The question was which of 11 crystals of space group Imm2 has a shear modulus of 22.6 GPa, within 2.0 GPa. I calculated the shear modulus one candidate at a time with PET-OMat-S in UPET.

Earlier calculations already give the volume per atom of every candidate, listed below.

| candidate | volume per atom (Å³) |
|---|---|
| HfNb2CN2 | 11.487 |
| Ge2Sn5C3 | 20.910 |
| Ga2Se2S | 25.375 |
| Ga2InAs2P | 24.605 |
| Ga2InAs3 | 25.658 |
| TaNbSb2 | 21.552 |
| CoCuAg | 13.635 |
| MgZn3CdSe5 | 25.466 |
| AlIn2Sb3 | 34.249 |
| Zn3Te2Se | 27.498 |
| In3As2P | 28.545 |

The guide here was a trend from earlier results for crystals of space group Imm2, in which a larger volume per atom mostly comes with a lower shear modulus.

1. Starting with Ga2InAs3, I got a shear modulus of 31.0 GPa.
2. The value was above the target. Going to a larger volume per atom meant Zn3Te2Se, at 27.498 Å³, which gave 22.2 GPa.

That matches the target of 22.6 GPa, so the search among the crystals ended here after two runs.